The task is to find the biaxial strain in the (100) plane at which WMoN3F3 (Cm) has a volume per atom of 15.1 Å³. A deviation of 0.1 Å³ is allowed. Each run uses PBEsol in VASP. Only a fixed set of settings is available. These are -2.4, -1.2, 0, +1.2 and +2.4 %.

A first run at -2.4 % gives 14.7 Å³.

The last result was too low. The next step follows from the fact that stretching a crystal usually gives it more volume. We therefore try -1.2 %. The run gives 15.0 Å³. The tolerance is met. The search took two runs in total.